At which share of Cd replaced by Hg does the lattice parameter a of CdTe (zinc blende) reach 6.411 Å, within 0.002 Å? LDA calculations in Quantum ESPRESSO 7.5 answer this. The entries for this crystal cover 0, 25, 50, 75 and 100 % and no other settings.

A first calculation at 25 % yields 6.421 Å.

Since the result exceeds the target and a single run cannot show the direction, 50 % is tried next. The result is 6.434 Å.

The last two results, joined by a straight line, point to about 6 %. At 0 %, the nearest setting, the result is 6.412 Å.

This value is close enough to 6.411 Å, so no further runs are needed. Total: three runs.